**Finding a crystal of the required c-axis Drude plasma energy among crystals of space group P3m1**

Which of these 11 crystals of space group P3m1 comes to a c-axis Drude plasma energy of 3.77 eV within 0.20 eV? Candidates are taken one at a time, with r2SCAN calculations in the unnamed code.

The table below gives the Fermi velocity of every candidate, taken from earlier calculations.

```
candidate	mean Fermi velocity (×10⁵ m/s)
InCuPd2	6.183
Ti2CuAg	1.977
TiNbGe	3.198
ZrMoN	5.725
WMoB	6.107
TaWSi	5.962
TiRuCN	3.281
AlCuAgIr	7.075
TiMoGe	2.825
HfNbCN	3.019
CuRh	3.521
```

The choice is steered by earlier results for crystals of space group P3m1, in which Fermi velocity and c-axis Drude plasma energy mostly rise together, a higher Fermi velocity going with a higher c-axis Drude plasma energy. We begin with TaWSi. Its c-axis Drude plasma energy is calculated as 5.67 eV. As the result is above the target, the next candidate should have a lower Fermi velocity. CuRh, at 3.521 ×10⁵ m/s, comes out at 5.15 eV. Since that is too high, Ti2CuAg is run next for its lower Fermi velocity (1.977 ×10⁵ m/s). It gives 1.85 eV. The last two results, joined by a straight line, point to a Fermi velocity of about 2.875 ×10⁵ m/s. Running TiMoGe (2.825 ×10⁵ m/s), the nearest remaining, gives 3.46 eV. Linear estimate from the last two results: a Fermi velocity of about 2.988 ×10⁵ m/s. The closest remaining candidate is HfNbCN, at 3.019 ×10⁵ m/s, which gives 3.90 eV. That is the one. Five runs in all.